Which of these 14 crystals of four elements has a density of 6.137 g/cm³, within 0.300 g/cm³? The density is calculated with PBEsol in Quantum ESPRESSO, one candidate at a time.

The table below gives the known mean atomic mass for each candidate.

| candidate | mean atomic mass (u) |
|---|---|
| Ga4CdAs4S (R3m) | 72.3 |
| AlGa2In2N5 (R-3m) | 46.6 |
| Mn6In2CN (P4/mmm) | 58.5 |
| SiGePb2O8 (Cmm2) | 53.6 |
| TaNb3VN5 (R3m) | 58.1 |
| AlCoPtRu2 (I4mm) | 96.6 |
| ZrSi4GeN8 (F-43m) | 27.7 |
| NaLiTa2O6 (Pmm2) | 48.8 |
| YAlInN3 (I4mm) | 45.5 |
| HfTlIrRu (F-43m) | 169.0 |
| Ti2TaSiC2 (P3m1) | 54.8 |
| Al3InP3N (Pmm2) | 37.8 |
| KTa2AgO6 (R32) | 60.5 |
| NaLiI2O6 (Pc) | 38.0 |

As a guide, earlier results show that crystals of four elements with a higher mean atomic mass mostly have a higher density.

The search starts with SiGePb2O8, which gives 7.997 g/cm³. To bring the value down, a crystal with a lower mean atomic mass is needed. Al3InP3N, with a mean atomic mass of 37.8 u, gives 3.438 g/cm³. The last two results, joined by a straight line, suggest a mean atomic mass of about 47.2 u. Next is therefore AlGa2In2N5, at 46.6 u, the nearest remaining candidate, giving 7.436 g/cm³. A linear estimate based on the last two results gives a mean atomic mass of about 43.7 u. Since YAlInN3 is nearest among those left, at 45.5 u, it is calculated next and gives 6.273 g/cm³. That matches 6.137 g/cm³ within the tolerance, so this crystal is the one sought, found after four runs.